We searched 12 crystals of three elements for a maximum zone-centre phonon frequency without LO shift of 689.5 cm⁻¹ (within 30.0 cm⁻¹). The maximum zone-centre phonon frequency without LO shift of each candidate was computed in turn with r2SCAN in the unnamed code.

The following table collects the volume per atom for each candidate, as obtained in earlier calculations.

```
candidate,structure,volume per atom (Å³)
Ti3SnO8,Immm,10.8
Si3SnO8,Cmmm,8.8
HfTa2C3,I4/mmm,11.5
ZnGeO2,P3m1,15.2
Th2SN2,I4/mmm,19.8
Al5GaN6,P3m1,10.6
AlB3P4,P-43m,13.9
HfSn3O8,P-42m,11.3
In6AsP5,C222,26.2
MgZn2Te3,Cmc2_1,30.3
PdSnH6,R-3,11.4
Sc2Ge2O7,C2/m,12.5
```

Among crystals of three elements, a larger volume per atom has mostly gone together with a lower maximum zone-centre phonon frequency without LO shift in earlier results. This trend guides which candidate we try next.

For Th2SN2, the first candidate, we obtain 584.2 cm⁻¹. This is too low, so we turn to a crystal with a smaller volume per atom: ZnGeO2, whose volume per atom is 15.2 Å³. It gives 572.8 cm⁻¹. Against expectation, the value for ZnGeO2 moved away from the target, so the volume per atom is only part of the picture. We continue nonetheless. Being below the target, this calls for a candidate with a smaller volume per atom. Sc2Ge2O7, at 12.5 Å³, gives 1032.2 cm⁻¹. The last two results, joined by a straight line, suggest a volume per atom of about 14.5 Å³. Among the remaining crystals, AlB3P4 with 13.9 Å³ is closest. Its result is 706.3 cm⁻¹. This meets the target of 689.5 cm⁻¹ within the tolerance, so the search ends with this crystal.